**Tuning the transverse strain of MgO2 (Pa-3) by strain along [001] under uniaxial stress**

Calculations with WC, carried out in SIESTA, are used to find the strain along [001] under uniaxial stress that brings the transverse strain of MgO2 (Pa-3) to 0.8 %, within 0.1 %. Calculations are available only at the following settings: -3, -1.5, +1.5 and +3 %.

The search begins at -1.5 %, with a result of 0.4 %. So far the result is too low, and a crystal that is stretched in one direction usually shrinks across it. The search therefore moves to -3 %, which gives 0.8 %. Here the result is close enough to 0.8 % to fall within the tolerance, which ends the search.